Which of 10 crystals that contain boron has a maximum zone-centre phonon frequency without LO shift of 510.9 cm⁻¹, within 6.0 cm⁻¹? The maximum zone-centre phonon frequency without LO shift is calculated one candidate at a time with PET-MAD-S 1.6 in UPET.

Earlier calculations give the bulk modulus for each candidate. These values are listed below.

| candidate | structure | bulk modulus (GPa) |
|---|---|---|
| AlB3P2N2 | Amm2 | 164 |
| Al3B2As2P3 | R3m | 95 |
| InBSb2 | P-4m2 | 62 |
| GaB2SbAs2 | P3m1 | 96 |
| In2MoB2 | Imm2 | 104 |
| AlB6P7 | R3m | 150 |
| AlGaBP3 | Imm2 | 101 |
| Al3B2AsP4 | R3m | 94 |
| BP | wurtzite | 168 |
| Ti4BN3 | Pm-3m | 252 |

Among crystals that contain boron, earlier results link a higher bulk modulus to a higher maximum zone-centre phonon frequency without LO shift in most cases. We use this to choose.

1. The first candidate is Ti4BN3. Its maximum zone-centre phonon frequency without LO shift comes out at 674.4 cm⁻¹.
2. To bring the value down, a crystal with a lower bulk modulus is chosen. This is BP (168 GPa), which gives 808.3 cm⁻¹.
3. The result for BP moved away from the target, against the rule of thumb. The bulk modulus is not all that counts. The search continues. To bring the value down, a crystal with a lower bulk modulus is chosen. This is InBSb2 (62 GPa), which gives 509.4 cm⁻¹.

This crystal is the one that was looked for.